Among 11 crystals that contain carbon, we look for a bulk modulus of 270.49 GPa, within 6.00 GPa, by computing one candidate at a time with PET-OMat-S in UPET 0.3.1.

Earlier calculations provide the volume per atom of each candidate, listed in the following table.

| candidate | structure | volume per atom (Å³) |
|---|---|---|
| Ti4AlPbC2 | P-6m2 | 14.93 |
| LaYNi2C4 | Pmm2 | 13.11 |
| HfVWC3 | P3m1 | 10.65 |
| GePb2C | P6_3mc | 26.13 |
| HfTaVC3 | P3m1 | 10.89 |
| Ti4CN2 | I4/mmm | 11.12 |
| Ti2V2CN | I-4m2 | 12.24 |
| Ti2Ru2CN | I-4m2 | 11.87 |
| Hf3TaC4 | R-3m | 12.16 |
| TiC | zinc blende | 13.28 |
| ZrHf2CN2 | P-3m1 | 12.13 |

The choice of candidates follows a trend seen in earlier results for crystals that contain carbon. In these, a larger volume per atom usually comes with a lower bulk modulus.

1. The first candidate is ZrHf2CN2, whose bulk modulus comes out at 240.34 GPa.
2. To bring the value up, we move to HfVWC3, which has a smaller volume per atom (10.65 Å³). Its result is 285.94 GPa.
3. A straight line through the last two results puts the target at a volume per atom of about 11.15 Å³. Of the remaining candidates, Ti4CN2 comes closest (11.12 Å³) and gives 215.62 GPa.
4. This is too low, so we turn to a crystal with a smaller volume per atom: HfTaVC3, with a volume per atom of 10.89 Å³, gives 266.72 GPa.

This crystal is therefore the one we look for, and the search ends.